Selecting from crystals of space group Cm by their band gap

Which of 11 crystals of space group Cm has a band gap of 0.91 eV, within 0.06 eV? We calculate the band gap for one candidate at a time with r2SCAN in VASP 6.6.1. Before these calculations, the structures were relaxed with a different method, PBEsol. The mean atomic mass needs no new calculation. The values for all candidates are these:

| candidate | mean atomic mass (u) |
|---|---|
| Co2Pt5RuSi8 | 88.7 |
| Ta3NbO10 | 56.8 |
| Ba3SrMg2P3Cl3 | 62.3 |
| Al6SbAsP4 | 40.2 |
| Ge3Sn5 | 101.4 |
| Sn2SeS | 87.1 |
| Al5In3Sb2As2P4 | 62.3 |
| Pt3TeSe4S | 117.9 |
| Ta2Nb2AsP3 | 89.4 |
| AlGaIn2As4 | 78.3 |
| RbKSe3 | 72.3 |

To choose the next candidate, we rely on a trend seen in earlier results for crystals of space group Cm: a higher mean atomic mass mostly comes with a smaller band gap. Starting with AlGaIn2As4, we get 0.73 eV. To bring the result up, we choose RbKSe3, whose mean atomic mass is lower at 72.3 u. The calculation gives 0.89 eV. This crystal meets the target of 0.91 eV within the tolerance, which ends the search after two runs.